# Finding a crystal with the wanted density among crystals of space group Pna2_1

I looked for a crystal among 11 crystals of space group Pna2_1 with a density of 4.205 g/cm³, give or take 0.100 g/cm³. Each candidate was calculated in turn with MACE-MPA-0 in MACE 0.3.16. The table below lists the mean atomic mass of each candidate, which was already known.

<table>
<tr><th>candidate</th><th>mean atomic mass (u)</th></tr>
<tr><td>InAgS2</td><td>71.7</td></tr>
<tr><td>ZnGeN2</td><td>41.5</td></tr>
<tr><td>GaInN2</td><td>53.1</td></tr>
<tr><td>MnSiN2</td><td>27.8</td></tr>
<tr><td>GaAlN2</td><td>31.2</td></tr>
<tr><td>GaCuO2</td><td>41.3</td></tr>
<tr><td>SiO2</td><td>20.0</td></tr>
<tr><td>Sc2O3</td><td>27.6</td></tr>
<tr><td>LiGaS2</td><td>35.2</td></tr>
<tr><td>ScInO3</td><td>41.6</td></tr>
<tr><td>SbO2</td><td>51.3</td></tr>
</table>

In earlier results for crystals of space group Pna2_1, the density is mostly higher when the mean atomic mass is higher. This trend guides the choice. The search starts at GaCuO2, whose density is 5.532 g/cm³. Too high. I moved to Sc2O3, whose mean atomic mass is lower at 27.6 u, and got 3.626 g/cm³. Drawing a straight line through the last two results points to a mean atomic mass near 31.8 u. I ran GaAlN2, with 31.2 u, and got 4.631 g/cm³. The linear estimate from the last two points gives a mean atomic mass of about 29.7 u. Of the remaining crystals, MnSiN2 comes closest at 27.8 u, with 4.155 g/cm³. That matches the target of 4.205 g/cm³ within the tolerance, so this crystal is the one, found after four runs.